The task is to find a crystal with a band gap of 1.21 eV, within 0.08 eV, among 12 films that contain aluminium. Each candidate is calculated separately with PBEsol in Quantum ESPRESSO.

Previous calculations supply the mean nearest-neighbour distance for all candidates. They are listed below.

```
candidate          crystal structure                    film  mean nearest-neighbour distance (Å)
Al3Cu2AgO6(100)                 C2/m                  12.9 Å                                1.845
AlIn(001)                          –  9 Å, Al at the surface                                2.967
La5Al3In2Ge5(110)                  –  8 Å, In at the surface                                2.701
YAlO3(11-20)                    P3m1                   9.9 Å                                1.856
Sc4AlN5(110)                    I4/m                   9.8 Å                                2.086
Al3In2As4P(010)                 Imm2                   4.1 Å                                2.423
AlInO3(11-20)                    R3c                   5.2 Å                                1.910
AlGaO3(110)                     C2/m                  11.6 Å                                1.779
Al3SbAs2(010)                   Imm2                   6.2 Å                                2.489
Al2NiAg(11-20)                  R-3m                   7.0 Å                                2.493
Sr3AlN3(0001)                 P6_3/m                  10.7 Å                                2.149
AlGaPN(010)                       Cm                   5.2 Å                                1.988
```

Among films that contain aluminium, a larger mean nearest-neighbour distance has in earlier results mostly gone together with a smaller band gap. The search draws on this tendency.

Starting with AlGaO3(110), we obtain 1.99 eV.

Since the value is too high, the next candidate should have a larger mean nearest-neighbour distance. For Sc4AlN5(110) (2.086 Å), the result is 0.73 eV.

The straight line through the previous two results points to a mean nearest-neighbour distance of about 1.969 Å. The nearest candidate left is AlGaPN(010), whose mean nearest-neighbour distance is 1.988 Å. The result is 1.23 eV.

This value is close enough to the target of 1.21 eV. The search among the crystals ends here.